## A target ionisation energy among films with (010) faces

This section searches 9 films with (010) faces for an ionisation energy of 5.3 eV, with a tolerance of 0.1 eV. The calculations use PBE in Quantum ESPRESSO and proceed candidate by candidate.

The table below lists the band gap of each candidate, as known from earlier calculations.

\begin{tabular}{lrrr}
\hline
candidate & crystal structure & film & band gap (eV) \\
\hline
Sc2BiN3(010) & Immm & 7.2 Å & 0.5 \\
Cd4Se3S(010) & Cm & 10.8 Å & 1.4 \\
Al3AsP2(010) & Imm2 & 5.9 Å & 0.2 \\
CuSbS2(010) & Pnma & 9.6 Å & 0.7 \\
Cd3TeSeS(010) & Cm & 8.8 Å & 1.4 \\
BaCl2(010) & Pnma & 7.1 Å & 5.2 \\
LiSbSe2(010) & P2\_1/m & 8.6 Å & 0.5 \\
Al3GaAs3P(010) & Cm & 8.0 Å & 1.2 \\
ZnCd3Te2Se2(010) & Cm & 8.9 Å & 1.4 \\
\hline
\end{tabular}

The choice is guided by a trend seen in earlier results for films with (010) faces. In these, the ionisation energy is mostly higher where the band gap is larger. A first calculation for LiSbSe2(010) gives an ionisation energy of 5.1 eV. The value lies below the target. A larger band gap is called for, and CuSbS2(010), at 0.7 eV, gives 5.0 eV. Contrary to the rule of thumb, CuSbS2(010) takes the result further from the target. Other factors besides the band gap must play a part. We go on. The next candidate, Al3GaAs3P(010), has a larger band gap of 1.2 eV, since the last result was too low. It gives 5.3 eV. This lies within the tolerance. This crystal is the one that was sought.